### Finding the biaxial strain in the (0001) plane that gives MgZnO2 (R-3m) a chosen volume per atom

For MgZnO2 (R-3m), what biaxial strain in the (0001) plane gives a volume per atom of 9.28 Å³ within 0.01 Å³? Calculations with rigid-ion Morse, done in LAMMPS, will tell us. Runs were not possible at arbitrary settings. We could use -1.5, -1, -0.5 and 0 % and no others.

Our first calculation is at -1 %. The result is 9.16 Å³. The result so far is too low. Since stretching a crystal usually gives it more volume, the next setting should lie on the side that corrects this, so we ran -0.5 %, which gave 9.22 Å³. Drawing a straight line through the last two results, we expect the target near 0.00 %. We take the closest setting we can, 0 %, and get 9.29 Å³. The value is within the tolerance, which completes the search after three runs.